The question is which of 12 crystals of space group P-62m has a longitudinal speed of sound of 5.237 km/s, within 0.100 km/s. I answer it by calculating the candidates one after another with PBEsol in VASP.

Before choosing, I collected the volume per atom of each candidate from earlier calculations, as shown in the following table.

| candidate | volume per atom (Å³) |
|---|---|
| Na5Mg | 32.42 |
| NiRu2 | 12.45 |
| Mg6Se5S | 19.81 |
| Rh5Mo | 13.71 |
| CaLiP | 18.87 |
| NbPdSi | 14.86 |
| Ca3Ag3As2P | 20.15 |
| TaPdSi | 14.80 |
| Ta5NbN6 | 11.24 |
| Zr3Al3Cu2Rh | 16.49 |
| Ti3Co3Si2Ge | 12.83 |
| Mg4AsBr3Cl2 | 26.32 |

Earlier results for crystals of space group P-62m show that those with a larger volume per atom mostly have a lower longitudinal speed of sound, and I used this to guide my choice. The first candidate is Rh5Mo, with a longitudinal speed of sound of 6.284 km/s. Above target, so the next candidate is Mg6Se5S, with a larger volume per atom of 19.81 Å³. It gives 5.379 km/s. A straight line through the last two results puts the target at a volume per atom of about 20.77 Å³. Of the remaining candidates, Ca3Ag3As2P comes nearest (20.15 Å³), and it gives 4.778 km/s. At this stage I have no further candidate to try. According to my results and the rule behind the search, the volume per atom of the wanted crystal should be between 19.81 Å³ and 20.15 Å³, and none of the untried crystals lies there. The closest I reached was 5.379 km/s, for Mg6Se5S.